## Screening point defects in crystals that contain platinum by change in volume per atom

Goal of this workflow: among 12 point defects in crystals that contain platinum, find one whose change in volume per atom is within 0.10 % of -1.55 %. The candidates are calculated one at a time in the unnamed code at the PBE+D3(BJ) level.

From earlier calculations, the distance to the site's neighbours of every candidate is already known:

```
candidate,crystal structure,defect,mean distance to neighbours (Å)
PtSnS4,P-3m1,"Bi-doped, +2% biaxial strain in the (0001) plane, cell of 24 atoms",2.715
Pt3SnSe6S2,P3m1,"Sb-doped, cell of 48 atoms",2.652
Pt4TeSe6S,P3m1,"Cl-doped, cell of 48 atoms",2.589
Pt3Se4S2,P-3m1,"In-doped, cell of 36 atoms",2.677
PtTe2,CdI2 type,"As-doped, cell of 27 atoms",2.591
Pt5Se8S2,P-3m1,"Bi-doped, cell of 60 atoms",2.725
Pt2TeSeS2,Pm,25% As,2.511
VPtTe2Se2,Pm,"P-doped, cell of 24 atoms",2.440
Pt2Se3S,P3m1,"Sb-doped, cell of 24 atoms",2.640
TaPt3Se6S2,Pm,"P-doped, cell of 36 atoms",2.436
PtSnSe3S,P3m1,"As-doped, cell of 24 atoms",2.508
PtSe2,CdI2 type,"P-doped, cell of 27 atoms",2.417
```

For point defects in crystals that contain platinum, earlier calculations suggest that distance to the site's neighbours and change in volume per atom tend to rise together. The choice of the next candidate follows this trend.

1. The first candidate is As-doped PtTe2, and its change in volume per atom comes out at -1.44 %.
2. The result is above the target. Next is Cl-doped Pt4TeSe6S, whose distance to the site's neighbours is smaller at 2.589 Å, and it comes out at 0.28 %.
3. With Cl-doped Pt4TeSe6S, the result moved away from the target. The distance to the site's neighbours is a useful guide here, but not a complete one. We need to come down, so we try P-doped TaPt3Se6S2, whose distance to the site's neighbours of 2.436 Å is smaller. The calculation gives -1.47 %.

That matches -1.55 % within the tolerance, so this crystal is the one, found after three runs.